To identify which of 11 crystals that contain phosphorus reaches a Young's modulus of 86.8 GPa within 2.0 GPa, the Young's modulus is calculated candidate by candidate with SevenNet-0 as implemented in SevenNet.

Earlier calculations provide the formation energy for each candidate, as summarized below.

\begin{tabular}{lr}
\hline
candidate & formation energy (eV/atom) \\
\hline
Y3InP4 (Pm-3m) & -1.247 \\
AlGaPN (Pmm2) & -0.452 \\
Al5SbAs2P2 (R3m) & -0.462 \\
Ga5SbAs2P2 (R3m) & -0.310 \\
Ta2Nb2WMoP6 (Amm2) & -0.806 \\
Al3In3SbAs3P2 (P31m) & -0.323 \\
CdGeP2 (I-42d) & -0.115 \\
Al8SbP7 (Cm) & -0.565 \\
LaYP2O8 (I-4m2) & -3.051 \\
Y3InP3N (P4/mmm) & -1.036 \\
Al5InSbAs4P (Cm) & -0.410 \\
\hline
\end{tabular}

The choice of candidates was guided by earlier results for crystals that contain phosphorus, according to which those with a higher formation energy mostly show a lower Young's modulus.

For Ta2Nb2WMoP6, the first crystal calculated, the Young's modulus comes out as 187.2 GPa. The result lies above the target. Accordingly, CdGeP2, whose formation energy of −0.115 eV/atom is higher, is calculated next and gives 55.4 GPa. A straight line through the last two results places the target at a formation energy of about −0.280 eV/atom. Of the remaining candidates, Ga5SbAs2P2 comes nearest (−0.310 eV/atom) and gives 65.1 GPa. Linear estimation based on the previous two results points to a formation energy of about −0.746 eV/atom. Accordingly, Al8SbP7, with −0.565 eV/atom, is calculated next, giving 86.6 GPa. This crystal is therefore the one that was sought, and the search was concluded after four runs.